The aim is to find the biaxial strain in the (0001) plane at which GaInP2 (P3m1) has a band gap of 0.50 eV, to within 0.02 eV. Each trial setting is calculated with PBEsol using SIESTA 5.4.2. Runs are available at -2.4, -1.2, 0, +1.2 and +2.4 % and at no other settings.

Starting at -1.2 %, we get a result of 0.69 eV.

That is above the target. To learn which way to go we need a second point, and at -2.4 % the result is 0.74 eV.

Drawing a straight line through the last two points puts the target near +3.4 %. We run the closest available setting, +2.4 %, and obtain 0.42 eV.

From the last two results, a linear estimate places the target at roughly +1.2 %. The run at +1.2 %, the nearest available setting, yields 0.51 eV.

With this result inside the tolerance, we stop after four runs.